## Searching crystals of space group C2/m for a wanted formation energy

From 10 crystals of space group C2/m, find one with a formation energy of -1.850 eV/atom, to within 0.090 eV/atom. Candidates are calculated singly with SevenNet-l3i5 in SevenNet. For each candidate, earlier calculations provide the volume per atom:

```
candidate,volume per atom (Å³)
AlInCu2O4,12.180
Mg4Cd3O7,11.494
Si3GeO8,8.394
NiCuAg2Sn4,21.301
Sn4SeS3,25.619
TiW6,16.245
Zn2CuSnO4,13.392
NaAu7O4,17.990
Sc4PClO4,16.546
Ta3WC4,11.123
```

Among crystals of space group C2/m, a larger volume per atom has mostly gone with a higher formation energy in earlier results, so the search uses this as a guide.

1. Candidate one, NiCuAg2Sn4, has a formation energy of -0.058 eV/atom.
2. Above the target: a smaller volume per atom is needed, and Mg4Cd3O7, at 11.494 Å³, gives -1.902 eV/atom.

Match found. The search is complete after two runs.